To find a crystal among 13 crystals that contain mercury whose formation energy is -1.0258 eV/atom, within 0.0800 eV/atom, we run SevenNet-0+D3(BJ) calculations in SevenNet 0.13.0 for one candidate at a time.

Earlier calculations give the mean nearest-neighbour distance for every candidate, as listed in the following table.

```
candidate     structure  mean nearest-neighbour distance (Å)
MgCd2HgTe4           Pm                                 2.80
Rb2HgF4          I4/mmm                                 2.41
CdHg4Te5          I-4m2                                 2.83
HgO         zinc blende                                 2.27
MgHgTe2            P3m1                                 2.79
HgBr             I4/mmm                                 2.58
CdHg5Se6             Pm                                 2.67
CdHg5SeS5            Pm                                 2.56
Mg2HgSeS2          Imm2                                 2.49
Cd2HgF6            C2/m                                 2.36
Be2HgSeS2          Imm2                                 2.19
Mg4ZnHgO6         P-3m1                                 2.13
Zn2HgO3              R3                                 2.03
```

Earlier results help here. Among crystals that contain mercury, those whose mean nearest-neighbour distance is larger mostly have a formation energy that is higher, and this guides the choice.

1. The first candidate is HgO, and its formation energy comes out as -0.2683 eV/atom.
2. The value lies above the target, so the next candidate should have a smaller mean nearest-neighbour distance. We choose Zn2HgO3 (2.03 Å) and obtain -1.0275 eV/atom.

This is the crystal that was sought, so the search ends here.